This entry searches 13 crystals that contain arsenic for a volume per atom of 18.120 Å³. A deviation of 0.400 Å³ is accepted. Each candidate is calculated in turn with PET-OMat-S in UPET 0.3.1. The mean atomic mass of each candidate is already known. The table lists it.

<table>
<tr><th>candidate</th><th>mean atomic mass (u)</th></tr>
<tr><td>Al4InSb2As3 (R3m)</td><td>69.1</td></tr>
<tr><td>AlIn3As3P (R3m)</td><td>78.4</td></tr>
<tr><td>Al2In2As3P (P1)</td><td>67.4</td></tr>
<tr><td>Li2NbAsO6 (R-3)</td><td>27.8</td></tr>
<tr><td>YScIn4As5N (P3m1)</td><td>81.8</td></tr>
<tr><td>Cu6AsPS8 (Pm)</td><td>46.5</td></tr>
<tr><td>AlGaIn2As4 (P3m1)</td><td>78.3</td></tr>
<tr><td>NaZnAs (half-Heusler)</td><td>54.4</td></tr>
<tr><td>AlGaAsP (Pc)</td><td>50.7</td></tr>
<tr><td>Al6Sb2AsP3 (C2)</td><td>47.8</td></tr>
<tr><td>SnAs2Se4 (I-4m2)</td><td>83.5</td></tr>
<tr><td>In2AsN (Pmc2_1)</td><td>79.6</td></tr>
<tr><td>Al3Bi2As (P3m1)</td><td>95.6</td></tr>
</table>

For crystals that contain arsenic, the mean atomic mass and the volume per atom tend to rise together. A higher mean atomic mass usually means a larger volume per atom. The search uses this pattern. The first candidate is Li2NbAsO6. Its volume per atom comes out as 9.977 Å³. A result that is too low calls for a higher mean atomic mass. The candidate NaZnAs has 54.4 u. It yields 21.364 Å³. The last two results, joined by a straight line, suggest a mean atomic mass of about 46.8 u. Among those left, Cu6AsPS8 (46.5 u) is closest, and it gives 18.019 Å³. This is the crystal sought. The search stops after three runs.